# Setting the electron affinity of HgTe (zinc blende) by adjusting the thickness of a film with (110) faces

The task is to find the thickness of a film with (110) faces that brings the electron affinity of HgTe (zinc blende) to 4.26 eV within 0.04 eV. I use PBE in GPAW for each run. Runs are only possible at 4.7, 7, 9.4 and 11.7 Å.

My first calculation is at 4.7 Å, and the result is 3.80 eV.

Starting from the extreme setting gave a value that is too low, so I move inward to 7 Å. The result is 4.23 eV. The result lies within the tolerance, and I end the search.